## Biaxial strain in the (001) plane needed for a given mean nearest-neighbour distance in GePb7O8 (Cm)

This entry records a search for the biaxial strain in the (001) plane at which GePb7O8 (Cm) attains a mean nearest-neighbour distance of 2.189 Å to within 0.001 Å, using rev-vdW-DF2 in VASP 6.6.1. Calculations for this entry are available only at -2, -1, 0, +1 and +2 %.

The opening run is made at -1 % and comes out at 2.192 Å. The value lies above the target. With only one point it is unclear in which direction to move, so the next run is at -2 %. It gives 2.195 Å.

A straight line through the last two runs reaches the target at about 0.0 %. The nearest available setting is 0 %, which gives 2.189 Å. The result lies within the allowed deviation from the target, so the search ends after three runs.

The runs described above are listed in the table below in the order in which they were made.

\begin{tabular}{lr}
\hline
strain (\%) & mean nearest-neighbour distance (Å) \\
\hline
-1 & 2.192 \\
-2 & 2.195 \\
0 & 2.189 \\
\hline
\end{tabular}